**Searching among crystals that contain aluminium for a prescribed effective hole mass**

Which of 11 crystals that contain aluminium has an effective hole mass of 0.516 mₑ, within 0.020 mₑ, is examined here with r2SCAN in VASP 6.6.1, the effective hole mass being calculated for one candidate at a time. The calculations were carried out on structures that had already been relaxed with PBEsol.

Earlier calculations provide the band gap for each candidate, as summarized below.

```json
[
  {"candidate": "LaYAl2O6 (P4/mmm)", "band gap (eV)": 3.69},
  {"candidate": "YScAl2O6 (P2_1/c)", "band gap (eV)": 3.97},
  {"candidate": "Al6GaInAs8 (P1)", "band gap (eV)": 1.71},
  {"candidate": "Cs2AlInH6 (Fm-3m)", "band gap (eV)": 0.67},
  {"candidate": "Al4GaSb5 (R3m)", "band gap (eV)": 0.99},
  {"candidate": "Ga3AlN4 (Pm)", "band gap (eV)": 2.88},
  {"candidate": "Al2Ga5InN8 (I-4m2)", "band gap (eV)": 2.19},
  {"candidate": "AlGaInN3 (P3m1)", "band gap (eV)": 1.12},
  {"candidate": "Sc2AlN3 (Cm)", "band gap (eV)": 1.74},
  {"candidate": "Al3SbAsP (Imm2)", "band gap (eV)": 1.39},
  {"candidate": "Al2GaInP4 (Cm)", "band gap (eV)": 1.74}
]
```

In earlier results for crystals that contain aluminium, crystals with a larger band gap were mostly found to have a larger effective hole mass, and this was taken into account in choosing the next candidate.

A value of 0.262 mₑ is found for the first candidate, Cs2AlInH6. The value is too low, and Al3SbAsP, having a larger band gap of 1.39 eV, is therefore examined. It gives 0.271 mₑ. This result is too low, so a crystal with a larger band gap is taken next: Al2Ga5InN8, with a band gap of 2.19 eV. It gives 0.492 mₑ. The result lies below the target. Accordingly, Ga3AlN4, whose band gap of 2.88 eV is larger, is calculated next and gives 0.521 mₑ. This crystal is therefore the one that was sought, and the search was concluded after four runs.